The question considered here is the pressure at which BiFeO3 (P4mm) attains a density of 8.02 g/cm³, with a tolerance of 0.01 g/cm³. Calculations with rev-vdW-DF2, carried out in VASP 6.6.1, are used to answer it. Calculations are available only at 0, 1, 2 and 3 GPa.

The first run, at 0 GPa, gives 7.93 g/cm³. So far the result is too low. It is known that pressure raises the density. The search therefore moves to 1 GPa, and the result there is 8.02 g/cm³. This satisfies the tolerance. The search therefore ends, having required two runs in total.